The question was at which biaxial strain in the (110) plane the band gap of K2SnBr6 (Fm-3m) would come to 2.61 eV, with a tolerance of 0.01 eV. Calculations with GLLB-SC in GPAW were used to answer it. The crystal structures had been relaxed beforehand with PBE. Runs could be carried out only at -1.5, -1, -0.5 and 0 %.

Starting at −1 %, the calculation returned 2.65 eV. The value was above the target. Since a single run gave no direction, we tried −0.5 % next, which gave 2.68 eV. The last two runs, joined by a straight line, pointed to about −1.67 %. The next run was therefore made at −1.5 %, the nearest available setting, and gave 2.62 eV. The value fell within the tolerance around the target of 2.61 eV, which ended the search.